The question is at which biaxial strain in the (100) plane the band gap of CsPbBr2Cl (P4/mmm) reaches 2.091 eV, within 0.010 eV. It is answered by calculations with r2SCAN in VASP 6.6.1. At settings other than -1.6, -0.8, 0, +0.8 and +1.6 %, no runs could be done.

The calculation at -0.8 % serves as a starting point and gives 1.990 eV. The result falls short of the target, and one run alone does not show which way the setting should change. A second run at +0.8 % gives 2.125 eV. The target falls between the values obtained at -0.8 % and at +0.8 %. At 0 %, an intermediate setting, the result is 2.096 eV. This result is close enough to the target of 2.091 eV, so the search stops here, after three runs in total.